## Picking one of the crystals that contain tantalum by its formation energy

Among 11 crystals that contain tantalum, we are looking for one whose formation energy is -0.6369 eV/atom, to within 0.0900 eV/atom. Each candidate is calculated in turn with PBE in SIESTA. The following table gives the known mean atomic mass for every candidate.

```
candidate	mean atomic mass (u)
Ta2Mo (P-3m1)	152.6
Ta5Nb3C8 (R3m)	80.0
Ta2NbWO8 (P-1)	63.9
TaAl (Cmmm)	104.0
Sr2TaBiO6 (P4/mmm)	66.1
Ta2W3MoN6 (P3m1)	91.1
TiTaAl3Ag (Amm2)	69.6
TaCoNiIr (Pmmm)	122.7
Sr2TaInN4 (C2/m)	65.9
Hf6TaB7 (C2/m)	94.8
LiTaF3 (P6_3/mmc)	49.0
```

Among crystals that contain tantalum, a higher mean atomic mass usually goes with a higher formation energy, according to earlier results. This helps us decide which candidate to try next.

The search opens with Ta2NbWO8, whose calculated formation energy is -2.4265 eV/atom.

The value lies below the target, so we turn to TaCoNiIr, whose mean atomic mass of 122.7 u is higher. It comes out at -0.4196 eV/atom.

A straight line through the last two results puts the target at a mean atomic mass of about 116.3 u. Of the candidates left, TaAl comes nearest (104.0 u), and it gives -0.2256 eV/atom.

Here the rule of thumb did not hold, since TaAl moved the result away from the target. The mean atomic mass is only part of the picture, and the search continues. We are too high, which points to a crystal with a lower mean atomic mass. With 91.1 u, Ta2W3MoN6 fits, and it gives -0.4701 eV/atom.

From a straight line through the previous two results, the target should sit at a mean atomic mass near 82.3 u. The best match left is Ta5Nb3C8, whose mean atomic mass is 80.0 u, and it gives -0.6743 eV/atom.

This is the crystal that meets the target, found after five runs.